I looked for the pressure at which the density of Ga2AsP (R3m) hits 4.838 g/cm³ (tolerance 0.006 g/cm³), using r2SCAN in VASP. Runs are only available at 0, 0.5, 1, 1.5 and 2 GPa.

Starting at 0 GPa: 4.748 g/cm³. Since pressure raises the density and the value so far is too low, 0.5 GPa is the next setting to try. It gives 4.777 g/cm³. A linear estimate from the last two runs points to about 1.55 GPa, so I ran the nearest setting, 1.5 GPa: 4.834 g/cm³. That is close enough, so the search stops after three runs.

Full list of runs, in the order in which they were done:

| pressure (GPa) | density (g/cm³) |
|---|---|
| 0 | 4.748 |
| 0.5 | 4.777 |
| 1.5 | 4.834 |